Dependence of the in-plane stress of Cs2Au2Br5Cl (Fmm2) on biaxial strain in the (001) plane

The biaxial strain in the (001) plane at which the in-plane stress of Cs2Au2Br5Cl (Fmm2) reaches -0.815 GPa, within 0.070 GPa, is determined from PBE calculations performed with VASP. The search was confined to the discrete settings -3, -1.5, +1.5 and +3 %.

An initial run at +3 % yields 0.508 GPa.
Because more stretching needs more tensile stress and the current value was too high, -1.5 % was chosen for the next run, giving -0.363 GPa.
From a straight line through the two most recent results, the target is expected at about -3.8 %. At -3 %, the nearest available setting, -0.832 GPa is obtained.
The target of -0.815 GPa is thus met within the tolerance, and no further runs were required.